### Finding the biaxial strain in the (0001) plane that gives InAlN2 (P3m1) the mean nearest-neighbour distance we want

So, for InAlN2 (P3m1): which biaxial strain in the (0001) plane brings its mean nearest-neighbour distance to 1.932 Å, to within 0.001 Å? We'll work it out with LDA, using CP2K. Keep in mind that the choices are -2, -1, 0, +1 and +2 %. We can't do a run at any other setting.

We start at 0 % and get 1.939 Å. So far the result is too high. The physics helps here: stretching a crystal usually moves its atoms apart. Following that, we pick -1 %, which comes out at 1.932 Å. That's within the tolerance of the target, so we can stop here.